Finding a wanted c-axis phonon-limited electron mobility at 300 K among crystals of space group P-3m1

The task is to find, among 13 crystals of space group P-3m1, a crystal whose c-axis phonon-limited electron mobility at 300 K is 36 cm²/(V s) to within 3 cm²/(V s). I run r2SCAN calculations in VASP 6.6.1 for one candidate after another. The mobility also draws on other calculations: HSE06 bands from VASP, and GGA electron–phonon couplings from Quantum ESPRESSO.

From earlier calculations I already know the effective electron mass of each candidate:

```
candidate	electron mass (mₑ)
SrCa2S3	0.420
BaMg2Sb2	0.342
Ca3SeS2	0.415
Sr2CaSe3	0.394
SrCa2Sb2	0.596
CaAl2C2	0.391
Zr2CN4	0.734
SrCa2Se3	0.396
Sr2CaTe3	0.359
SrMg2Sb2	0.313
SrCa2P2	0.742
SrAg2Se2	0.133
SrAl2C2	0.360
```

Within crystals of space group P-3m1, the earlier data show that a larger effective electron mass usually means a lower c-axis phonon-limited electron mobility at 300 K. This guides which crystal I look at next. The first candidate is SrMg2Sb2. Its c-axis phonon-limited electron mobility at 300 K comes out as 45 cm²/(V s). To bring the value down, I go to a crystal with a larger effective electron mass: BaMg2Sb2 (0.342 mₑ). It gives 35 cm²/(V s). With this crystal I have found the one with 36 cm²/(V s), after two runs in all.